## Finding the biaxial strain in the (001) plane that gives KFeSe2 (C2/c) a chosen in-plane stress

At which biaxial strain in the (001) plane does the in-plane stress of KFeSe2 (C2/c) reach -1.04 GPa? We allow a tolerance of 0.09 GPa and find the answer with PET-OMat-S calculations in UPET. It helps to know from the start that runs are possible only at -3, -1.5, +1.5 and +3 % and at no setting in between.

The first run, at -1.5 %, gives -0.44 GPa. Let us use what we know from physics. The current value is too high, and more stretching needs more tensile stress. That points us toward -3 %, and the calculation gives -1.02 GPa. This is within the tolerance, so we stop. In total the search needed two runs.